## Setting biaxial strain in the (001) plane so that SrClF (P4/nmm) has the wanted in-plane stress

Which biaxial strain in the (001) plane gives SrClF (P4/nmm) an in-plane stress of -1.1 GPa, within 0.2 GPa? Each run is a PBEsol calculation in VASP 6.6.1. The available settings are -2.4, -1.2, +1.2 and +2.4 %, and no runs can be made at other values.

Starting at +2.4 %, the result is 1.6 GPa. The last result is too high, and more stretching needs more tensile stress. The next run therefore uses +1.2 % and gives 0.9 GPa. The last two points put the target near -2.2 % on a straight line. Run at -2.4 %, the nearest available, gives -2.1 GPa. On a straight line through the last two runs, the target falls at about -1.2 %. The run at -1.2 %, closest to that, gives -1.0 GPa. That is near enough to -1.1 GPa, so the search ends after four runs.